Tuning the volume per atom of BaTiO3 (P4mm) by strain along [001] under uniaxial stress

At which strain along [001] under uniaxial stress does the volume per atom of BaTiO3 (P4mm) reach 13.39 Å³, within 0.02 Å³? Calculations with PBE in VASP 6.6.1 answer this. The settings available for runs are -4.5, -3, -1.5 and 0 %, and no others.

A run at 0 % comes first. It gives 13.50 Å³. So far the result is too high. Since stretching a crystal usually gives it more volume, the next run uses -3 %. The result is 13.27 Å³. By a linear estimate, the target lies at about -1.4 %. The next run is at -1.5 %, the nearest available setting. It yields 13.39 Å³. The tolerance is met, so the search ends. It took three runs in total.